Calculations with r2SCAN (unnamed code) were used to establish which biaxial strain in the (001) plane brings the c-axis Drude plasma energy of Ta (bcc) to 8.94 eV, with a tolerance of 0.01 eV. Only the settings -1, -0.5, +0.5 and +1 % were accessible in the calculations.

The search begins at +1 %, where the result is 8.97 eV.

Here the opening run sat at a limit of the range and came out too high. The search therefore turns to the remaining side, where −0.5 % gives 8.79 eV.

The target lies between the results at −0.5 % and +1 %, so the next run is at +0.5 %, between the two, and gives 8.92 eV.

For the neighbouring settings +0.5 % and +1 %, the results lie on either side of 8.94 eV, yet neither is close enough. The search therefore ends without a match. The nearest result, 8.92 eV, belongs to +0.5 %, and a linear estimate puts the target at about +0.70 %.